# Among films that contain tellurium: which crystal has the ionisation energy we need

Which of 8 films that contain tellurium has an ionisation energy of 4.794 eV, within 0.040 eV? We calculate the ionisation energy with PBEsol in PySCF 2.15.1, one candidate at a time. We did not relax the structures with the same method. That step was done with PBE. Earlier calculations give the band gap of each candidate. Here they are.

| candidate | crystal structure | film | band gap (eV) |
|---|---|---|---|
| BaTe(110) | rock salt | 12.5 Å | 1.06 |
| Hg3TeSeS(11-20) | P3m1 | 8.9 Å | 0.71 |
| CdTe(10-10) | wurtzite | 12.1 Å | 1.20 |
| Cd3Te2Se(010) | Imm2 | 6.9 Å | 1.52 |
| GeSn2Te2Se(11-20) | P3m1 | 6.5 Å | 0.49 |
| SnPb2TeS2(11-20) | P3m1 | 4.3 Å | 1.29 |
| AlCuTe2(110) | I-42d | 8.6 Å | 0.95 |
| ZnTe(11-20) | wurtzite | 4.4 Å | 2.82 |

Earlier results for films that contain tellurium link the two properties: a larger band gap mostly comes with a higher ionisation energy. This holds for films that contain tellurium, and we use it to guide the choice.

We start with BaTe(110). The result is 3.301 eV. That is too low. So next we pick a crystal with a larger band gap: ZnTe(11-20), at 2.82 eV. It gives 5.594 eV. Too high. The next candidate should have a smaller band gap. We choose Cd3Te2Se(010), whose band gap is 1.52 eV, and get 5.414 eV. We are above the target. So we look for a smaller band gap. CdTe(10-10), at 1.20 eV, gives 5.297 eV. So far the results point to a window. The wanted crystal should have its band gap between 1.06 eV and 1.20 eV. That follows from the data and from the rule we searched by. But no untried candidate sits in that window, so the search closes empty. Closest so far: CdTe(10-10), with 5.297 eV.